### A search through crystals that contain boron for a given formation energy

Calculations with PBEsol in VASP, one candidate at a time, are used to find which of 10 crystals that contain boron has a formation energy of -0.4381 eV/atom, allowing 0.0400 eV/atom. For every candidate, the volume per atom is known from previous calculations, as the following table shows.

\begin{tabular}{lrr}
\hline
candidate & structure & volume per atom (Å³) \\
\hline
Al2InBSb2P2 & Pmm2 & 22.831 \\
SiBPN4 & R3 & 11.812 \\
FeCo2NiB4 & Amm2 & 7.663 \\
MgSi2B2 & Pnnm & 13.573 \\
B2PN & Pmc2\_1 & 8.577 \\
In3BAs2P2 & Pm & 22.797 \\
ScHf3B8 & P6/mmm & 9.740 \\
AlGaFe4B4 & Cmmm & 8.940 \\
NdBC & I4mm & 15.402 \\
AlGa4BP6 & Cm & 18.569 \\
\hline
\end{tabular}

The choice is guided by a trend seen in earlier results for crystals that contain boron: those with a larger volume per atom mostly have a higher formation energy as well.

The calculation begins with NdBC and returns 0.2119 eV/atom. The value lies above the target. A smaller volume per atom is needed, and FeCo2NiB4, with 7.663 Å³, gives -0.4245 eV/atom. FeCo2NiB4 meets the target with -0.4245 eV/atom, after two runs.